# Searching films that contain gallium for a target ionisation energy

Among 10 films that contain gallium, we search for one with an ionisation energy of 5.507 eV within 0.030 eV. Candidates are computed one by one using HSE06+D3(BJ) in VASP. Before the present calculations, each structure was relaxed with PBE.

Earlier calculations give the band gap of each candidate, as listed below.

| candidate | crystal structure | film | band gap (eV) |
|---|---|---|---|
| GaInAs2(11-20) | P3m1 | 8.4 Å | 1.7 |
| GaIn2AsP2(010) | Imm2 | 8.3 Å | 1.7 |
| Al3Ga2As3P2(100) | Imm2 | 8.0 Å | 1.9 |
| GaIn2Sb2As(100) | Imm2 | 8.9 Å | 1.4 |
| Ga2SiTe(11-20) | P3m1 | 8.3 Å | 1.4 |
| GaAgSbCl(11-20) | R3m | 6.5 Å | 1.8 |
| Al2GaAsP2(11-20) | P3m1 | 7.9 Å | 1.9 |
| Al2Ga2InAs5(11-20) | R3m | 8.2 Å | 1.8 |
| Ga3SbAs2(010) | Imm2 | 12.5 Å | 1.2 |
| AlGaBiSb(11-20) | R3m | 9.0 Å | 1.1 |

Within films that contain gallium, previous results link a larger band gap mostly to a higher ionisation energy. The next candidate is chosen with this in mind.

First in line is Ga2SiTe(11-20), with an ionisation energy of 5.199 eV. Since the value is too low, GaInAs2(11-20) is tried next, having a larger band gap of 1.7 eV. It yields 5.496 eV. Matching the target of 5.507 eV, this crystal is the one sought, found after two runs.